In this example, the question is at which thickness of a film with (010) faces the ionisation energy of AlGaIn2P4 (Cm) reaches 5.733 eV, within 0.020 eV. To answer it, we run calculations with PBEsol in Quantum ESPRESSO. For this question, the allowed settings are 4, 6, 8 and 10 Å. A run at any other setting is not possible.

As a first run, we take 10 Å. This gives 5.388 eV. With the first run at the end of the range and its value too low, the settings on one side are all that is left. The run with 8 Å gives 5.524 eV. We are moving the right way but have not arrived. A run further on, at 6 Å, gives 5.574 eV. Right direction, not far enough. So the next setting is 4 Å, and the result is 5.739 eV. Since this lies within the tolerance, no further runs are needed.